The aim is to find the pressure at which BeSe (zinc blende) has a band gap of 2.030 eV, to within 0.020 eV. Each run uses LDA in FLEUR MaX-R8.1. The crystal structures were relaxed beforehand with PBEsol. Results can be obtained at 0, 5, 10 and 20 GPa, but not at intermediate settings.

The search begins at 5 GPa, which gives 2.334 eV.

This is too high, and one run does not show which direction to take. A second run at 0 GPa gives 2.457 eV.

By a linear estimate from the two most recent runs, the target lies at about 17.4 GPa. At 20 GPa, the nearest available setting, the result is 2.022 eV.

The search ends here, after three runs. The result is within the tolerance.